**Mean nearest-neighbour distance of TlPbI2Cl (P4/mmm) as a function of pressure**

We seek the pressure at which TlPbI2Cl (P4/mmm) has a mean nearest-neighbour distance of 3.073 Å, to within 0.010 Å. The mean nearest-neighbour distance is calculated with PBEsol using Quantum ESPRESSO. Consider only 0, 1.5, 3 and 4.5 GPa, since runs at any other setting are not possible here.

The run at 3 GPa returns 3.054 Å.

The value so far is too low. Since pressure usually brings the atoms closer together, the next setting is 0 GPa. It gives 3.167 Å.

The target is bracketed by 0 GPa and 3 GPa. At 1.5 GPa, inside this interval, the calculation gives 3.104 Å.

No available setting meets the tolerance. The target 3.073 Å falls between the results for 1.5 GPa and 3 GPa, which are adjacent settings. The closest result is 3.054 Å, at 3 GPa. A straight line between the two results gives about 2.4 GPa for the target.